Searching crystals that contain caesium for a chosen formation energy

Here the task was to find, among 11 crystals that contain caesium, a crystal with a formation energy of -0.7111 eV/atom (tolerance 0.0700 eV/atom). We worked through them one by one with PBEsol calculations in Quantum ESPRESSO 7.5.

Here is the volume per atom for each candidate, as known from earlier calculations.

```
candidate                  volume per atom (Å³)
CsNaYTlCl6 (F-43m)                       29.397
Cs2Pb2BrCl5 (Cmmm)                       36.465
Cs2CoAgF6 (Fm-3m)                        16.476
Cs2ZnCdO3 (Pc)                           18.412
Cs2LiAsBr6 (P4/mmm)                      31.335
CsRb3Br4 (Pm-3m)                         41.893
CsRbNa2Be2F8 (P3)                        17.141
CsK3Ti2Ag4Te8 (Amm2)                     32.325
Cs4SeS4 (P-43m)                          36.557
CsHfF3 (cubic perovskite)                16.844
CsClO3 (R3m)                             19.372
```

Earlier work on crystals that contain caesium had shown that a larger volume per atom mostly meant a higher formation energy, so we chose accordingly. First up was Cs2CoAgF6. Its formation energy was -2.0822 eV/atom. To bring the value up, the next pick had a larger volume per atom. It was CsK3Ti2Ag4Te8, whose volume per atom was 32.325 Å³, and the result was -0.6698 eV/atom. So this was the crystal we had been looking for.